Here we search for one setting. What share of Sn replaced by Hf brings the effective electron mass of Si2GeSn3N8 (Pm) to 0.375 mₑ? We accept any result within 0.008 mₑ. The runs use GPAW with PBEsol. We can only run the calculation at a fixed set of settings. These are 0, 33.3, 66.7 and 100 %.

Our starting point is 100 %. There the value is 0.397 mₑ. We started at the extreme setting. The value was too high. So we can only move in one direction, and 33.3 % comes next. It gives 0.301 mₑ. The runs at 33.3 % and 100 % sit on either side of the target. A setting between them is next: 66.7 %. It gives 0.356 mₑ. Neither 66.7 % nor 100 % works. They are neighbouring settings, and the target of 0.375 mₑ lies between their results, but outside the tolerance of each. The best we can offer is 66.7 %, with 0.356 mₑ. A straight line between the two points crosses the target at about 82 %.